The aim was to find the biaxial strain in the (0001) plane at which the density of NbW2MoS8 (P3m1) reached 6.62 g/cm³, within 0.02 g/cm³. This was done with PBE+D3(BJ) calculations in GPAW 26.7.0. The calculations were restricted to the settings -3, -2, -1 and 0 %, and no other values were accessible.

The first value obtained, at 0 %, was 6.39 g/cm³. Because stretching a crystal usually lowers its density, and the value obtained so far was too low, the appropriate next setting was −2 %. It gave 6.61 g/cm³. Since this fell within the tolerance, the search stopped after two runs.